We want a crystal with a band gap of 2.965 eV, give or take 0.200 eV, from a set of 11 crystals of four elements. Each candidate gets its own HSE06 calculation in VASP 6.6.1. Before the calculations, each structure was relaxed with PBEsol.

For guidance, here is the known mean atomic mass of each candidate.

| candidate | mean atomic mass (u) |
|---|---|
| Li5PS4Cl2 (Amm2) | 22 |
| In3AsPN (P3m1) | 77 |
| AlInSbN (R3m) | 69 |
| NaScTi2O6 (P4/mmm) | 26 |
| La8Se3S5O4 (P1) | 79 |
| HfTi2Pb3O9 (Cm) | 69 |
| Ba2CdWO6 (Fm-3m) | 67 |
| NaCuHgTe2 (P-4m2) | 108 |
| MgCdSnO3 (P3m1) | 51 |
| HgSnTeSe (Pm) | 131 |
| MgScGaO4 (R3m) | 29 |

We can use a trend seen before in crystals of four elements: a higher mean atomic mass mostly comes with a smaller band gap. It points to the next candidate.

Candidate one is HfTi2Pb3O9, which gives 3.415 eV.

The result is too high. We move to La8Se3S5O4, whose mean atomic mass is higher at 79 u, and get 3.095 eV.

This is the crystal we were looking for, so the search stops here.